Selecting from crystals of space group Pmm2 that contain germanium by volume per atom

Which of 11 crystals of space group Pmm2 that contain germanium has a volume per atom of 16.8 Å³, to within 0.6 Å³? Each candidate is calculated in turn with SevenNet-0 in SevenNet.

The mean atomic mass of each candidate is already known and is listed below.

| candidate | mean atomic mass (u) |
|---|---|
| ZrSi4Ge4SnC2 | 53 |
| ZrGeSn2O8 | 44 |
| Sc2GeTe2Se2 | 82 |
| BaZr2GeO6 | 49 |
| NiIrSiGe | 88 |
| CoNiSiGe | 55 |
| ZrTiSiGe | 60 |
| Ge8Te3Se3S2 | 79 |
| Si4Ge3Sn | 56 |
| GeSn2Pb | 129 |
| Zr2GeSnO8 | 42 |

In earlier results for crystals of space group Pmm2 that contain germanium, those with a higher mean atomic mass have mostly had a larger volume per atom. This trend, which holds for crystals of space group Pmm2 that contain germanium, is used to guide the choice.

The first candidate is Zr2GeSnO8, with a volume per atom of 11.4 Å³.

This is too low, so a crystal with a higher mean atomic mass is tried next: ZrTiSiGe, whose mean atomic mass is 60 u. It gives 17.1 Å³.

This is the crystal being sought, so the search ends here.